To identify which of 10 cobalt-doped crystals that contain germanium had a substitution energy of 0.46 eV within 0.09 eV, the candidates were calculated individually with r2SCAN in the unnamed plane-wave code.

The table below gives the distance to the site's neighbours of every candidate, as known from previous calculations.

| candidate | crystal structure | defect | mean distance to neighbours (Å) |
|---|---|---|---|
| Ge | P4_32_12 | Co-doped, cell of 48 atoms | 2.3335 |
| Ti2Pt2SiGe | P-4m2 | Co-doped, cell of 24 atoms | 2.4350 |
| FeGe2 | I4/mcm | Co-doped, cell of 24 atoms | 2.5380 |
| GeO2 | P4_12_12 | Co-doped, cell of 24 atoms | 1.7791 |
| Fe3Ge | Fm-3m | Co-doped, cell of 32 atoms | 2.4695 |
| Si3Ge | P-4m2 | Co-doped, cell of 32 atoms | 2.2521 |
| CdGeP2 | I-42d | Co-doped, cell of 32 atoms | 2.1752 |
| Ni2Ge | P6_3/mmc | Co-doped, cell of 36 atoms | 2.6001 |
| Si4Ge2C | Cm | Co-doped, cell of 28 atoms | 1.8803 |
| MgGeAs2 | I-42d | Co-doped, cell of 40 atoms | 2.3176 |

Earlier work on cobalt-doped crystals that contain germanium had shown a general tendency for a larger distance to the site's neighbours to accompany a lower substitution energy, and the search followed this tendency.

The first calculation, for Co-doped Si4Ge2C, yielded 1.15 eV. To lower the result, a candidate with a larger distance to the site's neighbours was selected, namely Co-doped CdGeP2 (2.1752 Å). It gave 1.17 eV. The value for Co-doped CdGeP2 departed from the target rather than approaching it, indicating that factors other than the distance to the site's neighbours were involved. As the value exceeded the target, the next candidate was Co-doped Ge, whose distance to the site's neighbours was larger at 2.3335 Å. The result was 2.22 eV. The result for Co-doped Ge moved away from the target, contrary to the rule of thumb, which showed that the distance to the site's neighbours was not the only factor. To lower the result, a candidate with a larger distance to the site's neighbours was selected, namely Co-doped Ni2Ge (2.6001 Å). It gave 0.51 eV. This crystal matched the target of 0.46 eV, and the search ended after four runs.